For RhRu (C2), the aim is a mean nearest-neighbour distance of 2.654 Å, within 0.002 Å. The question is what biaxial strain in the (010) plane gets there, and PET-OMAD-S calculations in UPET 0.3.1 answer it. Runs are possible at -1, -0.5, 0, +0.5 and +1 %, and at no other settings.

To begin with, a calculation at 0 % yields 2.638 Å.

It is well established that stretching a crystal usually moves its atoms apart. Given that the current value is too low, +1 % is the natural next choice, and it yields 2.653 Å. This lands close enough to the target of 2.654 Å, and the search stops there.